This section describes a search for the biaxial strain in the (100) plane that brings the mean nearest-neighbour distance of MgZn3O4 (I-42m) to 1.9576 Å, within a tolerance of 0.0007 Å. All runs used rigid-ion Morse in LAMMPS 22 Jul 2025. Runs could be performed only at -3, -1.5, 0, +1.5 and +3 %.

At 0 %, the first calculation yields 1.9657 Å. At this point the value is too high. It is known that stretching a crystal usually moves its atoms apart. Following this, we chose -1.5 %, which gives 1.9618 Å.

The linear estimate based on the last two runs is about -3.1 %. At -3 %, the nearest setting available, the result is 1.9577 Å. This value is close enough to the target of 1.9576 Å, and no further runs are needed.